I now ask what biaxial strain in the (0001) plane brings the volume per atom of MgCd2S3 (P3m1) to 25.485 Å³, allowing a tolerance of 0.050 Å³. To find out, I carried out a series of PET-OMat-S calculations in UPET. The available data are limited to the settings 0, +1.2, +2.4 and +3.6 %.

A first calculation at +3.6 % yields 26.192 Å³.
The search has so far produced a value that is too high. As stretching a crystal usually gives it more volume, the setting to try next is +2.4 %. Its result is 25.823 Å³.
On a linear estimate from the last two runs, the target lies at about +1.3 %. The next run was therefore at +1.2 %, which is as close as the settings allow, and it gives 25.468 Å³.
At +1.2 % the result, 25.468 Å³, meets the target. The search is therefore complete after three runs.